Control of the lattice parameter c of Fe3Ni2 (C2/m) by share of Fe replaced by Mo

The question was at which share of Fe replaced by Mo the lattice parameter c of Fe3Ni2 (C2/m) comes to 2.524 Å, within 0.008 Å. We answered it with PET-OMat-S calculations in UPET 0.3.1. Only the settings 0, 33.3, 66.7 and 100 % can be computed.

The first run, at 66.7 %, gave 2.552 Å. Since one run alone gives no direction and the value was too high, a second run followed at 33.3 %. It yielded 2.523 Å. This meets the tolerance. In total, the search required two runs.